**Finding the share of As replaced by P at which In2BAs3 (Imm2) reaches a target lattice parameter c**

We look for the share of As replaced by P that brings the lattice parameter c of In2BAs3 (Imm2) to 3.7379 Å (tolerance 0.0080 Å), using PET-OMAD-S in UPET. Runs are possible only at 0, 16.7, 50, 83.3 and 100 %.

We start at 16.7 % and get 3.8875 Å.
This exceeds the target, but one result cannot say which way to move. A second run at 83.3 % gives 3.7870 Å.
The step moves toward the target but stops short, so we go further, to 100 %, and obtain 3.7377 Å.
This meets the target of 3.7379 Å within the tolerance, and the search stops.
To reach 3.7379 Å exactly, interpolation suggests a setting of about 99.9 %.